**Searching crystals that contain chromium for a chosen Young's modulus**

The task: find, among 11 crystals that contain chromium, a crystal whose Young's modulus comes within 7.00 GPa of 426.21 GPa. MACE 0.3.16 computes one candidate after the other with MACE-MPA-0. The following table collects the volume per atom of each candidate, as known from earlier calculations.

| candidate | structure | volume per atom (Å³) |
|---|---|---|
| ZrHf2Cr2N5 | R3m | 10.596 |
| CrFeNiPt | Pmm2 | 12.859 |
| CrMo3C2N2 | P-3m1 | 9.662 |
| TiCrAlC | P-6m2 | 12.454 |
| TaCrWAsP2 | Cm | 14.784 |
| CrFeCoNi | Pmm2 | 11.154 |
| Hf3Cr2N5 | R-3m | 10.316 |
| Cr3GaN | Pm-3m | 11.178 |
| CrW2As2C | Amm2 | 13.986 |
| CrCoO3 | R32 | 9.718 |
| MgCr2Se4 | spinel | 22.380 |

The search draws on a trend in earlier results for crystals that contain chromium. Those with a larger volume per atom mostly show a lower Young's modulus.

We begin with TaCrWAsP2, which gives 263.19 GPa. The result falls short. The next candidate, CrMo3C2N2, has a smaller volume per atom of 9.662 Å³ and yields 424.89 GPa. This is the crystal the search is after, found after two runs.